For CuAuSn2 (Imm2), the biaxial strain in the (100) plane was sought at which the calculated density equals 9.658 g/cm³ within 0.030 g/cm³. All runs used PET-MAD-S 1.6 in UPET. Only the settings -3, -1.5, 0, +1.5 and +3 % were accessible in the calculations.

The first run, at -3 %, gives 10.206 g/cm³. Because stretching a crystal usually lowers its density, a result that is too high points to 0 % as the next setting. That run gives 9.914 g/cm³. A linear estimate from the last two points puts the target near +2.6 %, so the next run is at +3 %, the closest available setting. It yields 9.667 g/cm³. The result meets the target of 9.658 g/cm³ within the tolerance, which ends the search.